## Selection of a crystal from crystals of space group R-3 that contain oxygen by its effective hole mass

This section identifies a crystal among 8 crystals of space group R-3 that contain oxygen whose effective hole mass equals 1.393 mₑ within 0.050 mₑ. Each candidate is calculated in turn with SCAN in VASP 6.6.1. All calculations use structures that we first relax with PBEsol.

The table below gives the minimum direct gap of every candidate from earlier calculations.

| candidate | minimum direct gap (eV) |
|---|---|
| ScInO3 | 3.6 |
| TiMnO3 | 1.8 |
| Li8HfO6 | 6.3 |
| ScAlO3 | 5.1 |
| Li2TaNbO6 | 3.4 |
| La4Zr3O12 | 4.5 |
| Li8ZrO6 | 5.8 |
| Na2MoSnO6 | 2.8 |

The choice of candidates follows a trend seen in earlier results for crystals of space group R-3 that contain oxygen. In these, a larger minimum direct gap usually comes with a smaller effective hole mass.

The first candidate is Li8HfO6, whose effective hole mass comes out at 1.284 mₑ. Since the result is too low, the next candidate has a smaller minimum direct gap. Li8ZrO6 (5.8 eV) gives 1.376 mₑ. The crystal thus meets the target of 1.393 mₑ, and no further candidate is needed.